Among 8 films that contain manganese, we look for one with a net spin moment per atom of 0.791 μB within 0.020 μB, calculating the net spin moment per atom with PBE in Quantum ESPRESSO for one candidate at a time.

The following table shows the mean nearest-neighbour distance of each candidate, taken from earlier calculations.

```
candidate,crystal structure,film,mean nearest-neighbour distance (Å)
MnAlNi(11-20),P6_3/mmc,4.1 Å,2.502
MnCu(11-20),R-3m,9.0 Å,2.555
MnGaCo2(110),Heusler,8.1 Å,2.436
MnGaNiAg(110),P4mm,4.0 Å,2.530
MnNi2Ge(110),Heusler,6.2 Å,2.461
MnO2(100),rutile,11.1 Å,1.864
MnSi(001),P2_13,9.1 Å,2.333
MnB(001),–,"8 Å, Mn at the surface",1.935
```

Earlier results for films that contain manganese show that those with a larger mean nearest-neighbour distance mostly have a larger net spin moment per atom. This guides the choice of candidates.

The first candidate is MnGaCo2(110), and its net spin moment per atom comes out as 1.223 μB. We continue with MnB(001), whose mean nearest-neighbour distance is smaller at 1.935 Å, because the last result is too high. This yields 0.801 μB. The value lies within the tolerance, so this is the crystal in question and no further candidates need checking.